This section finds, by PET-MAD-S 1.6+D3(BJ) calculations in UPET, the biaxial strain in the (0001) plane at which the volume per atom of CdS (wurtzite) comes within 0.040 Å³ of 25.857 Å³. Calculations are available only at 0, +1.5, +3 and +4.5 %.

Starting at 0 %, the value obtained is 24.970 Å³. The result is too low. The next setting, +3 %, was taken on the side indicated by the fact that stretching a crystal usually gives it more volume. It gave 25.598 Å³.

The straight line through the previous two results meets the target at roughly +4.2 %, so the next run is at +4.5 %, the closest setting available. It gives 25.838 Å³. The deviation from the target 25.857 Å³ is within the tolerance, so the search stops here.